To find which of 14 crystals of space group R3m has a longitudinal speed of sound of 5.63 km/s within 0.10 km/s, I calculated the candidates one by one with SevenNet-l3i5 in SevenNet. For reference, the candidates and their volume per atom, known from earlier calculations, are:

```
candidate    volume per atom (Å³)
ZrNb2Co7Mo3                 13.42
InTlP2                      27.16
ZrSiC2                      13.91
TiNbSiC                     13.53
Al2GaInSb4                  31.65
ScZnInO4                    13.09
Ti3TaCo8                    12.34
Al3BSb3As                   25.67
NbCu3SeS3                   21.68
BaSrTi2O6                   12.95
VWN                         11.45
HfNbSiC                     14.87
MgGaInS4                    22.11
ZrNbSiC                     15.14
```

Among crystals of space group R3m, a larger volume per atom has mostly gone with a lower longitudinal speed of sound in earlier results, and I chose candidates accordingly. The first candidate is ZrSiC2, whose longitudinal speed of sound comes out as 7.15 km/s. The value is above the target. Moving to a larger volume per atom, I calculated MgGaInS4, whose volume per atom is 22.11 Å³, and found 4.94 km/s. Drawing a straight line through the two most recent results gives a volume per atom of roughly 19.55 Å³. I therefore calculated NbCu3SeS3 (21.68 Å³), the nearest candidate left, and obtained 3.62 km/s. Against the rule of thumb, NbCu3SeS3 moved the result away from the target. The volume per atom evidently does not determine the outcome alone, and the search continued. To raise the result, I turned to HfNbSiC, which has a smaller volume per atom of 14.87 Å³. Its result is 5.66 km/s. That is within the tolerance of the target, and I stopped the search at this crystal.